For LuMgIn3Tl3 (P-4m2), the goal is a volume per atom of 24.57 Å³ within 0.01 Å³, and PBEsol calculations in VASP are used to find the biaxial strain in the (001) plane that achieves it. Because the runs could be performed only at -0.5, 0, +0.5 and +1 %, the search for the wanted value is restricted to these settings.

A first calculation at 0 % gives 24.65 Å³. The value so far was too high. Because stretching a crystal usually gives it more volume, the next run used -0.5 %, which gave 24.58 Å³. This meets the target of 24.57 Å³ within the tolerance, and the search stops.